Among 11 crystals of space group I-42m, we searched for one with a band gap of 1.5 eV to within 0.1 eV. Each candidate was calculated in turn with r2SCAN as implemented in GPAW 26.7.0. The candidates and their known mean atomic mass are listed below.

```
candidate   mean atomic mass (u)
In4As3P                    89.38
Li2CdGeTe4                 88.66
Hg4Te3Se                  158.02
NaCu2SbS4                  50.01
Zr2InAgO6                  50.11
BeAg2SnSe4                 82.42
Si7C                       26.08
ZrTi2GeO8                  32.30
CdAg2SiTe4                108.33
In2CdGeSb4                112.72
Ag2HgSnTe4                130.68
```

The search is guided by a trend seen in earlier results for crystals of space group I-42m. In these, a higher mean atomic mass is mostly accompanied by a smaller band gap.

Hg4Te3Se was calculated first and gave a band gap of 0.0 eV. The value was too low. The next candidate, In4As3P, has a lower mean atomic mass of 89.38 u, and it gave 0.3 eV. To raise the result, the next candidate needed a lower mean atomic mass. ZrTi2GeO8, with 32.30 u, gave 3.1 eV. From the last two results, a linear estimate puts the target at a mean atomic mass of roughly 64.92 u. Among those left, Zr2InAgO6 is nearest with 50.11 u. It yielded 1.6 eV. The target was reached with Zr2InAgO6, at 1.6 eV.